# Screening crystals of space group P6_3mc for a target Young's modulus

To find a crystal among 14 crystals of space group P6_3mc whose Young's modulus equals 93.3 GPa within 2.0 GPa, we calculated the Young's modulus candidate by candidate using LDA in CP2K.

For each candidate, the volume per atom obtained in earlier calculations is given in the table below.

```
candidate  volume per atom (Å³)
MoTeSe                     22.0
CaGe2                      22.3
GaInS2                     22.8
SnC                        15.2
SnS2                       21.5
SnSe2                      24.6
GaInSeS                    24.4
ZnPbTe2                    32.7
Al2TeSe                    27.1
HgZnTe2                    30.5
CaHgSO                     19.0
In2TeSe                    31.4
RbSnAs                     31.4
ZnHgS2                     21.5
```

Earlier results for crystals of space group P6_3mc show that those with a larger volume per atom mostly have a lower Young's modulus, and this trend guided the choice among the candidates.

1. We began with ZnPbTe2, for which the calculation yields 29.8 GPa.
2. As the value lies below the target, the search continued with Al2TeSe, which has a smaller volume per atom of 27.1 Å³ and gives 42.3 GPa.
3. The value falls short of the target, and we therefore selected CaGe2, whose volume per atom of 22.3 Å³ is smaller. Its calculation gives 94.2 GPa.

This crystal is therefore the one sought, and the search ended after three runs.